Calculations with PW91 in ABINIT are used to find, among 12 crystals of three elements, one whose band gap is 1.711 eV within 0.200 eV. Candidates are taken one at a time. Before these calculations, the crystal structures were relaxed with PBE.

The mean atomic mass of each candidate is already known and is listed below.

| candidate | structure | mean atomic mass (u) |
|---|---|---|
| TaNbS5 | Imma | 62.0 |
| SnSiO4 | P-42_1m | 35.1 |
| KAlF4 | I-4m2 | 23.7 |
| MgGa2O4 | Imma | 32.5 |
| Si6SnC | R3m | 37.4 |
| Zn3CdTe4 | R3m | 102.4 |
| Zr2GeO6 | C2 | 39.0 |
| HfTiO4 | Cmmm | 48.4 |
| MnCu3Sb2 | P4mm | 81.5 |
| Ta3CN2 | Amm2 | 97.1 |
| Cs2NiF6 | Fm-3m | 48.7 |
| Al2CoCu | P4/mmm | 44.1 |

In earlier results for crystals of three elements, a smaller band gap was mostly found where the mean atomic mass was higher. This relation, limited to crystals of three elements, is used to select candidates.

First, MnCu3Sb2 is calculated, giving a band gap of 0.000 eV. Since the result falls short of the target, TaNbS5 is chosen next for its lower mean atomic mass of 62.0 u. Its value is 0.000 eV. That falls short, so the next candidate is Zr2GeO6, with a lower mean atomic mass of 39.0 u. The calculation gives 4.489 eV. A straight line through the last two results puts the target at a mean atomic mass of about 53.2 u. Of the candidates left, Cs2NiF6 comes closest (48.7 u), and it gives 1.586 eV. The crystal sought has therefore been found, after four runs.